## Screening tin-doped crystals for a target substitution energy

Among 9 tin-doped crystals, we seek one with a substitution energy of -0.88 eV (within 0.10 eV). Candidates are calculated singly, with r2SCAN in the unnamed plane-wave code, until one meets this. Each candidate's distance to the site's neighbours, known from earlier work of this kind, is given in the table that follows.

```
candidate   crystal structure                      defect  mean distance to neighbours (Å)
NiPdGe                 P4/nmm  Sn-doped, cell of 24 atoms                            2.614
TiAl10Mo                  R-3  Sn-doped, cell of 48 atoms                            2.882
Ca5Si3                 I4/mcm  Sn-doped, cell of 32 atoms                            3.342
Sc2AlGaO6                  R3  Sn-doped, cell of 40 atoms                            2.190
Mg4Ag3Au                Im-3m  Sn-doped, cell of 32 atoms                            2.923
AlIn5Sb2P4               P3m1  Sn-doped, cell of 36 atoms                            2.726
BaCu4As2                 R-3m  Sn-doped, cell of 28 atoms                            2.652
LaAsO4                 I4_1/a  Sn-doped, cell of 24 atoms                            1.955
Th3Tl5                   Cmcm  Sn-doped, cell of 32 atoms                            3.305
```

For tin-doped crystals, previous results indicate that the substitution energy is mostly lower where the distance to the site's neighbours is larger. The search makes use of this when choosing the next crystal. Starting with Sn-doped TiAl10Mo, we obtain a substitution energy of 0.92 eV. The result is above the target. We therefore move to a larger distance to the site's neighbours and take Sn-doped Ca5Si3 (3.342 Å), which gives -0.95 eV. Since this agrees with -0.88 eV, the crystal sought has been found, after two runs.